Among 12 selenium-doped crystals that contain oxygen, a substitution energy of 4.30 eV (tolerance 0.20 eV) is sought. Each candidate is calculated in turn with SevenNet-0 using SevenNet 0.13.0. The table lists the distance to the site's neighbours of every candidate, taken from earlier calculations.

| candidate | crystal structure | defect | mean distance to neighbours (Å) |
|---|---|---|---|
| LaCuSO | P4/nmm | Se-doped, cell of 32 atoms | 2.5892 |
| Zr3O | P6_322 | Se-doped, cell of 24 atoms | 2.4991 |
| BaRuO3 | P6_3/mmc | Se-doped, cell of 30 atoms | 2.4359 |
| SrSiO3 | cubic perovskite | Se-doped, cell of 40 atoms | 2.4316 |
| Sr3Sc2Cu2S2O5 | I4/mmm | Se-doped, cell of 28 atoms | 2.6099 |
| Zn2BiSbO6 | R-3 | Se-doped, cell of 30 atoms | 2.5667 |
| KNbO3 | P4mm | Se-doped, cell of 40 atoms | 2.4473 |
| NbO | Pm-3m | Se-doped, cell of 24 atoms | 2.4115 |
| TiO2 | I4_1/amd | Se-doped, cell of 30 atoms | 2.4957 |
| LiNbO3 | R-3 | Se-doped, cell of 40 atoms | 2.6136 |
| Nb4O5 | P4_2/nmc | Se-doped, cell of 36 atoms | 2.5372 |
| LuBi2ClO4 | P4/mmm | Se-doped, cell of 32 atoms | 3.5981 |

Trend from earlier results, limited to selenium-doped crystals that contain oxygen: larger distance to the site's neighbours, mostly lower substitution energy. Candidates are picked accordingly.

The first candidate is Se-doped TiO2, with a calculated substitution energy of 4.96 eV. This is too high, so the next candidate has a larger distance to the site's neighbours: Se-doped Sr3Sc2Cu2S2O5, with 2.6099 Å. It gives 0.08 eV. From the last two points, a linear estimate points to a distance to the site's neighbours of roughly 2.5111 Å. Se-doped Zr3O, with 2.4991 Å, is the nearest candidate left. Its result is 4.22 eV. It matches the target of 4.30 eV. Search complete after three runs.